## Searching over the pressure for a wanted isotopically pure lattice thermal conductivity at 300 K of TiCoSb (half-Heusler)

For TiCoSb (half-Heusler), we want to find the pressure at which the isotopically pure lattice thermal conductivity at 300 K comes to 33 W/(m K), within 1 W/(m K). We answer this with calculations using PBEsol in VASP 6.6.1. Before we look for an answer, keep in mind that calculations can only be run at a fixed set of settings, namely 0, 2, 4 and 8 GPa.

Our first calculation is at 4 GPa, and the result is 29 W/(m K). The result is lower than we want, but one run cannot tell us the direction to take. We therefore make a second run at 2 GPa, which gives 27 W/(m K). The last two runs define a straight line, and that line reaches the target near 8.0 GPa. The closest setting on offer is 8 GPa. It gives 33 W/(m K). The result at 8 GPa is 33 W/(m K), and this is close enough to 33 W/(m K). In total we needed three runs.